The question here is at which share of O replaced by F the maximum atomic spin moment of Ba2MnFeO6 (P4/mmm) reaches 3.149 μB, within 0.010 μB. We'll answer it with r2SCAN calculations in the unnamed code. The geometries come from an earlier relaxation with PBEsol. We can only run it at 0, 4.17, 8.33 and 16.67 %, so those are the settings to pick from.

Starting at 16.67 %, we get 3.433 μB.
Here the first run already used the outermost setting and landed too high. With only one side left to try, we take 4.17 %, and the result is 3.254 μB.
The last step went the right way but not far enough, so we go further, to 0 %. That gives 3.155 μB.
This is close enough to 3.149 μB, within the tolerance, so the search is done after three runs.

Here is the whole sequence of runs, first to last.

| share replaced (%) | max. spin moment of an atom (μB) |
|---|---|
| 16.67 | 3.433 |
| 4.17 | 3.254 |
| 0 | 3.155 |